This section finds the shear strain ε_xy at which the energy above the undeformed crystal of Ag (fcc) comes to 3.6 meV/atom, within 0.2 meV/atom, using calculations with LDA in the unnamed plane-wave code. Calculations are available only at +0.29, +0.57, +0.86, +1.14, +1.43, +1.71 and +2 %.

Starting at +1.43 %, the result is 2.5 meV/atom. So far the value is too low. It is known that the energy rises as the crystal is deformed further, and this points to +1.71 % as the next setting. The calculation there gives 3.6 meV/atom. This meets the target of 3.6 meV/atom within the tolerance, which ends the search.